# Search over biaxial strain in the (001) plane for a target strain normal to the plane of MgAlMo4 (C2/m)

Calculations with r2SCAN in VASP were used to find the biaxial strain in the (001) plane giving MgAlMo4 (C2/m) a strain normal to the plane of −2.22 %, within 0.20 %. No runs were possible between or beyond the listed settings, which were -2.4, -1.2, +1.2 and +2.4 %.

A first run at −2.4 % gave 2.29 %. The next setting, +1.2 %, was chosen on the side indicated by the fact that a crystal that is stretched in a plane usually gets thinner across it, as the value so far was too high. It gave −1.13 %. From the last two runs, a linear estimate pointed to about +2.3 %. At +2.4 %, the nearest setting available, the result was −2.20 %. The result fell within the tolerance, and no further runs were needed.